### Matching a desired bulk modulus within a set of crystals of space group Amm2 that contain tin

Which of 10 crystals of space group Amm2 that contain tin has a bulk modulus of 99.57 GPa, within 3.00 GPa? We answer this by calculating candidates one by one with SevenNet-l3i5 in SevenNet. We begin from the formation energy of each candidate, known from earlier calculations and shown in the table below.

```
candidate      formation energy (eV/atom)
Cu5AgSn2                            0.035
Ba2Ti4SnPbO12                      -2.711
Mn3Ni3Sn2                          -0.063
BaSn2PbO6                          -1.772
Cu4Au3PdSn4                        -0.145
Si3SnC4                             0.092
KSn2BiO6                           -1.510
Co3Cu3Sn2                           0.043
NiCu4Au3Sn4                        -0.080
TiSnPb2O6                          -1.842
```

Since earlier results for crystals of space group Amm2 that contain tin show that a higher formation energy mostly goes with a higher bulk modulus, this trend serves as a guide in the search. We begin with Co3Cu3Sn2, which gives 132.54 GPa. Since the result is too high, we move to Cu4Au3PdSn4, whose formation energy of -0.145 eV/atom is lower. Its result is 94.69 GPa. Joining the two most recent results by a straight line, the target should lie at a formation energy of roughly -0.121 eV/atom. We therefore try NiCu4Au3Sn4 (-0.080 eV/atom) and obtain 97.88 GPa. The result agrees with 99.57 GPa within the tolerance, so this is the crystal that was sought.